Dependence of the minimum direct gap of W2Se3S (P3m1) on strain along [1-100] under uniaxial stress

For W2Se3S (P3m1), the strain along [1-100] under uniaxial stress is varied until the minimum direct gap lies within 0.006 eV of 1.368 eV. The minimum direct gap at each setting is calculated with PBE+D3(BJ) in VASP 6.6.1. Runs are available only at -1, -0.5, 0, +0.5 and +1 %.

The search starts at 0 %, where the value is 1.318 eV. The result is below the target. To learn the direction, a run at -1 % follows, which gives 1.371 eV. This is within the tolerance, and the search ends.